The aim is to find the pressure at which the volume per atom of NbRu3O8 (Cmmm) reaches 10.32 Å³, within 0.02 Å³. This is determined by a series of GFN1-xTB calculations in tblite 0.8.0. Calculations are available only at the following settings: 0, 2, 4 and 6 GPa.

The first run, at 0 GPa, gives 10.69 Å³. So far the value is too high. It is known that pressure lowers the volume per atom. The search therefore moves to 2 GPa, and the result is 10.55 Å³.

A linear estimate from the last two runs places the target near 5.3 GPa. The closest setting available is 6 GPa, which yields 10.31 Å³. The result at 6 GPa, 10.31 Å³, is sufficiently close to 10.32 Å³. In total, three runs were needed.